## Screening crystals of space group C2/m for a chosen formation energy

To find the crystal among 11 crystals of space group C2/m whose formation energy is -1.927 eV/atom, within 0.070 eV/atom, the candidates were calculated one by one with the unnamed plane-wave code at the r2SCAN+D3(BJ) level. The following table summarises the volume per atom of each candidate as known from earlier calculations.

```json
[
  {"candidate": "MgBi2O6", "volume per atom (Å³)": 13.457},
  {"candidate": "BiSbS3", "volume per atom (Å³)": 25.839},
  {"candidate": "Zr3Se2S4", "volume per atom (Å³)": 23.722},
  {"candidate": "LiAsBr4", "volume per atom (Å³)": 26.420},
  {"candidate": "Ga2Se5", "volume per atom (Å³)": 24.917},
  {"candidate": "BiSbTe3", "volume per atom (Å³)": 33.927},
  {"candidate": "Zr3TiNb2N6", "volume per atom (Å³)": 11.100},
  {"candidate": "Bi4Sb2Te9", "volume per atom (Å³)": 34.455},
  {"candidate": "Zr3Hf2S10", "volume per atom (Å³)": 22.581},
  {"candidate": "Al2GaAg3O6", "volume per atom (Å³)": 11.194},
  {"candidate": "ScAlN2", "volume per atom (Å³)": 9.798}
]
```

Among crystals of space group C2/m, previous results suggest that when the volume per atom is larger, the formation energy is mostly higher too, so this relation was used to select candidates. The first candidate is Zr3Se2S4, whose formation energy comes out as -1.779 eV/atom. This is too high, so the next candidate should have a smaller volume per atom: Zr3Hf2S10, with a volume per atom of 22.581 Å³, which gives -1.886 eV/atom. As this falls within the allowed deviation from -1.927 eV/atom, this crystal is the one that was sought, and the search stopped here.